## Setting share of Cd replaced by Mg to obtain a target volume per atom for CdSe (zinc blende)

For CdSe (zinc blende), the share of Cd replaced by Mg was sought at which the volume per atom equalled 28.25 Å³ to within 0.10 Å³. The runs used HSE06 in the unnamed plane-wave code. Runs were possible only at the following settings: 0, 25, 50, 75 and 100 %.

The first run, at 100 %, gave 26.38 Å³. The first run sat at one end of the range of settings and fell short of the target. With settings left on one side only, 75 % was chosen next. It gave 27.00 Å³. Following a straight line through the last two points, the target was expected at about 25 %. The next run, at 25 %, gave 28.31 Å³. With the result within the tolerance around the target of 28.25 Å³, the search was complete after three runs.

The complete set of runs, in the order they were submitted, is given in the table that follows.

```
share replaced (%)  volume per atom (Å³)
100                                26.38
75                                 27.00
25                                 28.31
```